For TaAlCo (Cmmm), the pressure was sought at which the lattice parameter b equalled 11.8069 Å to within 0.0050 Å. All runs used PBEsol in VASP. Only the settings 0, 1.5, 3 and 4.5 GPa were available for runs.

A first calculation at 0 GPa returned 11.9005 Å. Because pressure usually shortens the lattice parameters, and because the value so far was too high, the search continued with 3 GPa. This run gave 11.8392 Å. By linear estimate from the two latest runs, the target lay near 4.6 GPa. The next run used 4.5 GPa and gave 11.8097 Å. The tolerance was met, and the search ended here.